I looked for the biaxial strain in the (100) plane that gives BaCl2 (Pnma) a minimum direct gap of 4.82 eV, allowing 0.01 eV either way. The calculations use PBEsol in FLEUR. The available runs cover -0.75, 0, +0.75 and +1.5 % and nothing in between.

The run at 0 % comes out at 4.88 eV. Since the result is too high and one point gives no direction, I add a run at -0.75 %. It gives 4.82 eV. This result meets the target within the tolerance, and two runs were enough.